# Searching crystals that contain nitrogen for a chosen elastic constant C13

We had 12 crystals that contain nitrogen and wanted one with an elastic constant C13 of 112.2 GPa, give or take 4.0 GPa. Each candidate took its own PET-OMat-S calculation in UPET, one after the other.

Here is the formation energy for each candidate, as known from earlier calculations.

```
candidate	formation energy (eV/atom)
CdSnSbN (P3m1)	0.35
Al2Ga3InN6 (R3)	-0.72
Ti3Si3N8 (P-6)	-1.17
Lu3InN4 (P4/mmm)	-1.39
ZrSi2N3 (P-3m1)	-0.58
Nb2N3 (P-3m1)	-0.77
Hf2Nb3N5 (P-6m2)	-1.27
SiC5N8 (R-3m)	0.95
ZrTaNb2N4 (P4mm)	-1.17
Hf2W2CN3 (P-6m2)	-0.72
MgGeN2 (P-6m2)	-0.18
ZnGeN2 (P3m1)	-0.07
```

The choice was guided by earlier results for crystals that contain nitrogen, where those with a higher formation energy mostly had a lower elastic constant C13.

We started with MgGeN2, which gave 74.4 GPa. That was too low, so the next crystal had a lower formation energy. It was Al2Ga3InN6, with -0.72 eV/atom, and it gave 79.4 GPa. With the result below the target, we chose Ti3Si3N8, which had a lower formation energy at -1.17 eV/atom, and got 111.6 GPa. So this crystal was the one, and the search ended.